Finding a crystal with a chosen longitudinal speed of sound among crystals that contain tellurium

The search looks among 9 crystals that contain tellurium for one with a longitudinal speed of sound of 3.15 km/s, to within 0.04 km/s. Candidates are calculated one after the other with AM05 in VASP. The mean atomic mass of each candidate is already known and is listed below:

| candidate | structure | mean atomic mass (u) |
|---|---|---|
| Be4Te3O | P-43m | 54 |
| CdHg3Te4 | P-43m | 153 |
| CdTe | zinc blende | 120 |
| SnTe | rock salt | 123 |
| AlAgTe2 | P3m1 | 98 |
| Zn3Te2Se | P3m1 | 88 |
| HgTe | zinc blende | 164 |
| SrMgTe2 | P4/mmm | 92 |
| Zn3CdTe4 | P-43m | 102 |

Among crystals that contain tellurium, a higher mean atomic mass has mostly gone with a lower longitudinal speed of sound in earlier results, and the search uses this as a guide.

The search starts with AlAgTe2, whose longitudinal speed of sound comes out as 3.57 km/s.

Since the value is too high, the search turns to a higher mean atomic mass, choosing CdTe (120 u). It gives 3.18 km/s.

That matches the target of 3.15 km/s, and the search stops with this crystal.